### Search among films with (010) faces for a given ionisation energy

The task is to find, among 11 films with (010) faces, one with an ionisation energy of 6.314 eV to within 0.090 eV. Candidates are calculated one by one with PBE in VASP. The table below lists the mean nearest-neighbour distance for each candidate, taken from earlier calculations.

```
candidate        crystal structure                   film  mean nearest-neighbour distance (Å)
Zr2WO6(010)                      –  8 Å, W at the surface                                1.974
BiSbTe2Se(010)                  Cm                  8.5 Å                                2.769
Ba3Cd2Sb4(010)                C2/m                  4.9 Å                                3.040
Sc2AlIn2N5(010)               Imm2                  6.9 Å                                2.199
NaNO2(010)                    Imm2                 13.7 Å                                1.564
BiSb3Te5Se(010)                 Cm                  8.5 Å                                2.788
MgGeN2(010)                 Pna2_1                 10.0 Å                                1.892
Sc4AlInN6(010)                Pmmn                 14.2 Å                                2.118
Zn2SeS(010)                 Pmc2_1                  6.8 Å                                2.368
Al3SbAsP(010)                 Imm2                  8.2 Å                                2.454
Al6As5P(010)                    Cm                 18.1 Å                                2.433
```

The choice is guided by earlier results for films with (010) faces, in which a larger mean nearest-neighbour distance is mostly accompanied by a lower ionisation energy.

For Al6As5P(010), the first candidate, the ionisation energy comes out at 5.365 eV. The result falls short of the target. The next candidate is therefore Zr2WO6(010), whose mean nearest-neighbour distance is smaller at 1.974 Å, and it yields 5.545 eV. With the result below the target, NaNO2(010) follows, having a mean nearest-neighbour distance of 1.564 Å, which is smaller. Its result is 6.277 eV. With the target of 6.314 eV met within the tolerance, the search ends here, after three runs, with this crystal.